**Which pressure yields the wanted lattice parameter c in GdBi2IO4 (P4/mmm)**

At what pressure does the lattice parameter c of GdBi2IO4 (P4/mmm) reach 9.0393 Å, within 0.0200 Å? Calculations with PBEsol in VASP answer this. Runs are possible only at 0, 2, 4 and 6 GPa.

A first calculation at 0 GPa gives 9.5090 Å. The value so far is too high. Since pressure usually shortens the lattice parameters, the next setting is 2 GPa. It gives 9.3323 Å.

A straight line through the last two results points to 5.3 GPa. The nearest setting we can use is 6 GPa. It gives 9.0464 Å. This meets the target, 9.0393 Å, within the tolerance. The search took three runs.